### Matching a target transverse speed of sound within crystals with the Heusler structure that contain iron

Which of 9 crystals with the Heusler structure that contain iron has a transverse speed of sound of 3.0 km/s, within 0.1 km/s? The transverse speed of sound is calculated with SevenNet-l3i5 in SevenNet 0.13.0, one candidate at a time.

For each candidate, the table lists the volume per atom obtained in earlier calculations.

| candidate | volume per atom (Å³) |
|---|---|
| MnAlFe2 | 11.5 |
| TaFe2W | 14.0 |
| FeRu2Sn | 14.8 |
| TaAlFe2 | 12.9 |
| FeRu2Bi | 16.0 |
| FeRu2Pb | 15.5 |
| TiTaFe2 | 13.7 |
| CrAlFe2 | 11.4 |
| ScTaFe2 | 14.6 |

For crystals with the Heusler structure that contain iron, earlier results suggest that a larger volume per atom usually comes with a lower transverse speed of sound, so the choice follows that trend.

First, TaAlFe2 is calculated, with a transverse speed of sound of 2.7 km/s. The value is too low. Moving to a smaller volume per atom, we calculate MnAlFe2, whose volume per atom is 11.5 Å³, and obtain 3.0 km/s. This crystal is the one sought, and the search ends.